Locating the biaxial strain in the (0001) plane at which Mg2SiGeO6 (R3) reaches a set minimum direct gap

The aim is to find the biaxial strain in the (0001) plane at which Mg2SiGeO6 (R3) has a minimum direct gap of 4.808 eV, to within 0.030 eV. Calculations use PBEsol in VASP. Only the settings -3.6, -2.4, -1.2 and 0 % can be computed, and the search is restricted to them.

A first run at −1.2 % yields 5.001 eV. This is too high, and one run does not show which way to go. A second run at −3.6 % gives 5.334 eV. From the last two runs, a linear estimate gives +0.2 %. At 0 %, the closest available setting, the result is 4.799 eV. With this, the target is met and the search is complete.